Out of 9 crystals that contain carbon, we want the one with a refractive index at 589 nm with excitons of 1.79 within 0.01. The refractive index at 589 nm with excitons comes from HSE06+BSE calculations in VASP 6.6.1, done candidate by candidate. Keep in mind that the geometries were taken from an rVV10 relaxation done beforehand. We have the mean atomic mass for all candidates in hand. Here it is.

```
candidate  structure  mean atomic mass (u)
H3CBr         P2_1/c                  19.0
PbH9C3I       P2_1/m                  27.1
H3CCl         P2_1/c                  10.1
H3CF          P2_1/c                   6.8
H3CI          P2_1/c                  28.4
H4CN2O      P2_12_12                   7.5
GeH9C3I       P2_1/m                  17.5
SnH9C3I       P2_1/m                  20.8
H4CSN2      P2_12_12                   9.5
```

Among crystals that contain carbon, a higher mean atomic mass mostly goes with a higher refractive index at 589 nm with excitons, according to earlier results. This tells us where to look first. For H3CI, the first candidate, the refractive index at 589 nm with excitons is 1.97. That is too high, so next we take a crystal with a lower mean atomic mass: H3CBr, whose mean atomic mass is 19.0 u. It gives 1.78. That meets the target of 1.79 within the tolerance, and the search stops here.